The task is to find which of 8 crystals with the cubic Laves structure has a bulk modulus of 154 GPa, to within 5 GPa. The bulk modulus is calculated for one candidate at a time with PBE in SIESTA.

The table below lists the volume per atom of every candidate, as obtained in earlier calculations.

\begin{tabular}{lr}
\hline
candidate & volume per atom (Å³) \\
\hline
CsBi2 & 40.1 \\
MgPt2 & 17.6 \\
LiAg2 & 20.0 \\
NbZn2 & 14.9 \\
NaPt2 & 18.1 \\
YPt2 & 18.9 \\
CsP2 & 24.7 \\
LaPt2 & 20.2 \\
\hline
\end{tabular}

Among crystals with the cubic Laves structure, a larger volume per atom has generally gone with a lower bulk modulus in earlier results, and the search is steered accordingly. Starting with CsBi2, the bulk modulus comes out at 30 GPa. This is below the target, so a crystal with a smaller volume per atom was chosen next: LaPt2, whose volume per atom is 20.2 Å³. It gives 154 GPa. This crystal fits the target, and the search stops here.